Among 13 films with (11-20) faces, we seek one with an electron affinity of 4.034 eV to within 0.050 eV, calculating the electron affinity with PBEsol in Quantum ESPRESSO for one candidate at a time. The candidates are listed below together with their band gap, as obtained in earlier calculations.

```
candidate           crystal structure    film  band gap (eV)
SiSnC2(11-20)                     R3m   6.6 Å           0.44
CdTe(11-20)                  wurtzite  13.8 Å           1.35
Cs2BrCl(11-20)                   R-3m  10.0 Å           4.03
Al3Ga2SbAs4(11-20)                R3m   4.1 Å           1.60
BiSb(11-20)                       R3m   6.7 Å           0.18
CdHg4Te5(11-20)                   R3m   6.9 Å           0.84
MgZn2S3(11-20)                    R3m   7.7 Å           2.83
CdHg2S3(11-20)                   P3m1   6.2 Å           1.08
ZnIn4P4S(11-20)                   R3m   4.1 Å           1.67
MgAlGaO4(11-20)                   R3m   6.3 Å           2.61
GaIn3P4(11-20)                    R3m   8.2 Å           1.28
Cd3HgTe3Se(11-20)                 R3m  11.3 Å           0.96
GaIn3AsN3(11-20)                 P3m1   3.6 Å           1.37
```

Previous results for films with (11-20) faces reveal an inverse correlation: those with a larger band gap mostly exhibit a smaller electron affinity. This informs the order of evaluation. The search starts with MgZn2S3(11-20), yielding 3.405 eV. Since the result lies below the target, the next candidate should have a smaller band gap. The choice is ZnIn4P4S(11-20) (1.67 eV), giving 3.737 eV. The last two results, joined by a straight line, point to a band gap of about 0.63 eV. Among the candidates left, SiSnC2(11-20) is nearest, with 0.44 eV, and gives 4.611 eV. Joining the two most recent results with a straight line indicates a band gap of roughly 1.25 eV. GaIn3P4(11-20), at 1.28 eV, is the closest remaining choice and returns 4.003 eV. This crystal thus satisfies the target, and the search ends after four runs in total.